**Finding the biaxial strain in the (001) plane that gives HfSnO4 (Cmmm) its wanted volume per atom**

This search asks at which biaxial strain in the (001) plane HfSnO4 (Cmmm) reaches a volume per atom of 12.24 Å³, within 0.03 Å³. The unnamed code with LDA supplies the values. The available runs use 0, +1, +2 and +3 %, and nothing lies in between.

The search begins at +3 %, which gives 12.56 Å³.
At this point the value is too high. The next run uses +2 %, because stretching a crystal usually gives it more volume, and it gives 12.39 Å³.
Drawing a straight line through the last two results, we expect the target at about +1.1 %. The closest setting we can use is +1 %, which yields 12.22 Å³.
That is close enough to the target of 12.24 Å³, and the search ends here.